Target: volume per atom of Ta2O5 (Pmmn) equal to 14.14 Å³, tolerance 0.01 Å³. Variable: biaxial strain in the (001) plane. Method: PBE. Program: Quantum ESPRESSO. Runs are available only at the following settings: -1.5, -1, -0.5 and 0 %.

The first run is made at −0.5 % and gives 14.04 Å³. As stretching a crystal usually gives it more volume, a value that is too low indicates on which side to continue. The next run uses 0 % and yields 14.14 Å³. The result agrees with the target of 14.14 Å³ within the tolerance. The search is complete after two runs.